We look among 13 crystals of space group Cmc2_1 for one with a formation energy of -1.93 eV/atom, within 0.06 eV/atom. The candidates are calculated one after the other with PBEsol, using VASP. Earlier calculations give the mean nearest-neighbour distance for every candidate, as set out in the following table.

\begin{tabular}{lr}
\hline
candidate & mean nearest-neighbour distance (Å) \\
\hline
Ti2N2O & 1.843 \\
ZrMo2N3 & 2.164 \\
Ge2As2O & 2.073 \\
Cd3TeS2 & 2.577 \\
Na2FeO3 & 1.928 \\
CrMo2N3 & 2.075 \\
Ga4SbAs3 & 2.474 \\
ZrHf3Si4 & 2.571 \\
Ti2SeN2 & 1.994 \\
KYCdAs2 & 2.849 \\
CdHg2SeS2 & 2.553 \\
Zn2CdTe3 & 2.659 \\
La2Si2O7 & 1.845 \\
\hline
\end{tabular}

For crystals of space group Cmc2_1, previous results indicate that the formation energy is mostly higher where the mean nearest-neighbour distance is larger. The search makes use of this when choosing the next crystal. The first candidate is Ge2As2O, whose formation energy comes out as -0.37 eV/atom. Since the value exceeds the target, the next candidate should have a smaller mean nearest-neighbour distance. This is Ti2N2O, at 1.843 Å, which yields -1.90 eV/atom. This crystal is therefore the one we were looking for, and no further candidates need checking.